This search aims to find the biaxial strain in the (001) plane at which ZnIn2O4 (spinel) attains a minimum direct gap of 2.657 eV, to within 0.003 eV, using HSE06@PBE calculations in GPAW 26.7.0. The crystal structures used here had been relaxed beforehand with a different method, PBE. Because the runs could be performed only at -1, -0.5, 0, +0.5 and +1 %, the search for the wanted value is restricted to these settings.

Starting at 0 %, the calculation returns 2.649 eV. The value is too low. Because one run cannot indicate the direction, a second one at +1 % is needed, and it gives 2.579 eV. The last step went the wrong way, so the next run is at -1 %, on the other side. It gives 2.673 eV. From the last two runs, a linear estimate puts the target at roughly -0.66 %. At -0.5 %, the closest setting available, the result is 2.662 eV. The search ended without a match. The target of 2.657 eV lies between the results for -0.5 % and 0 %, which are adjacent among the available settings, yet both miss it by more than the tolerance. The nearest result is 2.662 eV, for -0.5 %, and linear interpolation places the target at about -0.31 %.